Which strain along [100] under uniaxial stress gives Pt3Ru5 (Pmm2) the volume per atom we want?

The task is to find the strain along [100] under uniaxial stress at which Pt3Ru5 (Pmm2) has a volume per atom of 13.957 Å³, within 0.010 Å³. I use PET-OMAD-S in UPET for the calculations. Keep in mind that the calculations cover just -2, -1, 0, +1 and +2 %. Values in between were not computed.

At 0 %, the first result is 13.931 Å³. With the value too low, I look at what we know: stretching a crystal usually gives it more volume. This points me to +1 %, and that run gives 13.992 Å³. The target of 13.957 Å³ falls between the results of the neighbouring settings 0 % and +1 %, and neither lies within the tolerance. So I end without a match and note 0 % as the closest, with 13.931 Å³. Drawing a straight line between the two results, I estimate about +0.4 %.